The target is a volume per atom of 14.105 Å³ for W2Si3Ge (Amm2), with an accepted deviation of 0.070 Å³. The required biaxial strain in the (100) plane is found from a series of PBEsol calculations in Quantum ESPRESSO 7.5. Runs are possible at the following settings only: -3, -1.5, 0, +1.5 and +3 %.

At -1.5 %, a value of 13.389 Å³ is obtained in the first run. Because stretching a crystal usually gives it more volume and the current value is too low, 0 % is chosen for the next run. It yields 13.727 Å³.

A linear estimate places the target at about +1.7 %. Since +1.5 % is the nearest setting available, the next run is made there, with a result of 14.067 Å³. The target is thereby met within the tolerance, so no further runs are made.